## Finding the pressure that gives NiPtSiGe (Pm) a target volume per atom

The question is at which pressure the volume per atom of NiPtSiGe (Pm) reaches 13.387 Å³, within 0.030 Å³. I answered it with PET-OMAD-S calculations in UPET. For this one, runs can be done at 0, 2.5, 5 and 7.5 GPa and nowhere in between.

A first calculation at 0 GPa comes out at 13.959 Å³. The value so far is too high. Since pressure lowers the volume per atom, the next setting to try is 2.5 GPa, and that gives 13.759 Å³.

A straight line through the last two runs reaches the target at about 7.2 GPa. The nearest available setting is 7.5 GPa, which gives 13.403 Å³. The result is within the tolerance around the target, which ends the search after three runs.

Here is the full list of runs, in the order I ran them:

| pressure (GPa) | volume per atom (Å³) |
|---|---|
| 0 | 13.959 |
| 2.5 | 13.759 |
| 7.5 | 13.403 |